Candidates from crystals that contain manganese with a target transverse speed of sound

The aim is to find, among 13 crystals that contain manganese, one with a transverse speed of sound of 2.4 km/s, within 0.1 km/s. Candidates are calculated one by one with SevenNet-l3i5 in SevenNet 0.13.0. For all candidates, the mean atomic mass is known beforehand:

```
candidate           mean atomic mass (u)
SrMnTeO6 (P312)                       41
MnFePt6 (P4/mmm)                     160
Mn2CoNi (P2/m)                        57
Mn2InB2 (Cmmm)                        49
Hf2MnCo (I4mm)                       118
V2MnFe (P4/mmm)                       53
MnCoNi2 (P2/m)                        58
MnFe2Ni5Pt4 (Pmmm)                   103
VMnN2 (R-3m)                          33
HfMnO3 (R3c)                          56
MnCoB2 (Amm2)                         34
Mn2SiO4 (spinel)                      29
MnZnSO (P3m1)                         42
```

Trend from earlier results, limited to crystals that contain manganese: higher mean atomic mass, mostly lower transverse speed of sound. Candidates are picked accordingly.

For Mn2CoNi, the first candidate, the transverse speed of sound comes out as 3.9 km/s. The result exceeds the target. Next is a crystal with a higher mean atomic mass, Hf2MnCo (118 u), which gives 1.4 km/s. A straight line through the last two results puts the target at a mean atomic mass of about 94 u. Of the remaining candidates, MnFe2Ni5Pt4 comes nearest, with 103 u. It gives 2.3 km/s. This crystal meets the criterion, so no further candidates are checked.